Finding the right biaxial strain in the (001) plane for a chosen volume per atom in TaRuWMo (F-43m)

At which biaxial strain in the (001) plane does the volume per atom of TaRuWMo (F-43m) reach 16.206 Å³, within 0.020 Å³? Calculations with MACE-MPA-0 in MACE can answer this. Runs were possible at a fixed set of settings only. These were 0, +1, +2 and +3 %.

The search begins at +1 %, with a result of 16.040 Å³. It is known that stretching a crystal usually gives it more volume. With the value too low, the search turns to +3 %. The result there is 16.378 Å³.

Fitting a straight line to the last two runs gives about +2.0 %. So the next run is at +2 %. It gives 16.204 Å³. The target is reached, and the search ends after three runs.